## Finding the pressure at which W5Si3 (I4/mcm) reaches a target shortest interatomic distance

The question here is at which pressure the shortest interatomic distance of W5Si3 (I4/mcm) reaches 2.457 Å, within 0.001 Å. Calculations with PBEsol in the unnamed code are used to answer it. Within this work, runs are possible at -2, -1, 0, 0.3, 0.7, 1.5, 3, 5, 7.5 and 10 GPa and at no other settings.

First, 0 GPa is tried, giving 2.465 Å.

It is known that pressure usually brings the atoms closer together. With the present value too high, the next run therefore uses 0.7 GPa, which yields 2.463 Å.

Drawing a straight line through the last two results puts the target at about 2.80 GPa, so the next run is at 3 GPa, the nearest setting available. It gives 2.455 Å.

With the target bracketed by the runs at 0.7 GPa and 3 GPa, the setting 1.5 GPa in between is chosen next. The result is 2.460 Å.

Between the neighbouring settings 1.5 GPa and 3 GPa, the results bracket the target of 2.457 Å without either falling inside the tolerance. The search therefore finds no suitable setting. Closest is 3 GPa, which gives 2.455 Å, and a straight line between the two results meets the target at about 2.40 GPa.